We seek the strain along [001] under uniaxial stress at which GeO2 (rutile) attains a minimum direct gap of 1.307 eV, within 0.030 eV, using PBE+D3(BJ) calculations in GPAW 26.7.0. Structural relaxation had been carried out in advance with PBE. Calculations are, however, available only at -4.5, -3, -1.5 and 0 %, so the answer must be drawn from these settings alone.

A first calculation at −3 % produces 1.511 eV.

The value exceeds the target. Since one run alone does not reveal the direction of change, a further calculation is performed at −4.5 %, yielding 1.699 eV.

On a linear estimate, the target should be met at approximately −1.4 %. The closest setting on offer is −1.5 %, and there the result is 1.324 eV.

This falls within the tolerance, and the search concludes after three runs.